Which biaxial strain in the (0001) plane gives Ti2Sn3Se5S5 (P3m1) the required mean nearest-neighbour distance

We search for the biaxial strain in the (0001) plane that brings the mean nearest-neighbour distance of Ti2Sn3Se5S5 (P3m1) to 2.6021 Å within 0.0020 Å, using PBE+D3(BJ) in VASP. The available runs cover -1.5, 0, +1.5 and +3 % and no settings in between.

We start at 0 % and obtain 2.5756 Å. The current result is too low, and stretching a crystal usually moves its atoms apart. The search therefore tries +1.5 % next and obtains 2.5893 Å. A straight line through the last two runs reaches the target at about +2.9 %. The nearest available setting is +3 %, which gives 2.6031 Å. That meets the target of 2.6021 Å within the tolerance, and the search stops.